Aim: to find the biaxial strain in the (0001) plane at which the volume per atom of Mo4Se5S3 (P3m1) reaches 19.52 Å³, within 0.04 Å³. Method: MACE-MPA-0+D3(BJ) calculations in MACE. No setting other than -1.6, -0.8, 0, +0.8 and +1.6 % can be used in the runs.

At 0 % the first result is 19.32 Å³.
At this stage the result is too low, and stretching a crystal usually gives it more volume. Setting +1.6 % is therefore run next. It gives 19.77 Å³.
On a linear estimate the target lies at about +0.71 %. Of the settings available, +0.8 % is nearest. It gives 19.54 Å³.
With this result inside the tolerance, the search is concluded.